### Selection of a crystal from crystals that contain barium for a set bulk modulus

A search was made among 15 crystals that contain barium for a bulk modulus of 144.8 GPa, within 6.0 GPa, with each candidate calculated in turn using r2SCAN in the unnamed code.

The table below gives the formation energy of every candidate, as known from previous calculations.

| candidate | structure | formation energy (eV/atom) |
|---|---|---|
| BaSrAsCl | P4/mmm | -1.939 |
| BaSrSbCl | P4/mmm | -1.856 |
| BaSrZrTiO6 | F-43m | -3.498 |
| Ba2LiRuO6 | Fm-3m | -2.084 |
| Ba2Fe2Se2Cl2O | I4/mmm | -1.720 |
| Ba3Na3BiP2 | P-6 | -0.947 |
| BaCaTiRuO6 | Pmmm | -2.678 |
| Ba2AgSbO6 | I4/m | -1.904 |
| BaSrTiSnO6 | I-4 | -2.942 |
| BaNbSbO6 | P312 | -2.552 |
| BaZrSe3 | Pnma | -1.952 |
| Ba2HfPbO6 | P4/mmm | -2.776 |
| BaSrBiCl | P4/mmm | -1.757 |
| Ba2MgTeO6 | Fm-3m | -2.521 |
| BaIn2 | P4/nmm | -0.595 |

For crystals that contain barium, previous results indicated that the formation energy and the bulk modulus mostly moved in opposite directions, those with a higher formation energy having a lower bulk modulus. This informed the selection.

The first calculation, for Ba3Na3BiP2, yielded 31.5 GPa.

As the value fell short of the target, the next candidate was Ba2MgTeO6, whose formation energy was lower at -2.521 eV/atom. The result was 126.0 GPa.

A straight line through the last two results put the target at a formation energy of about -2.834 eV/atom. Of the candidates left, Ba2HfPbO6 came nearest, at -2.776 eV/atom, and it gave 147.4 GPa.

With this result the search was complete, as the crystal met the target.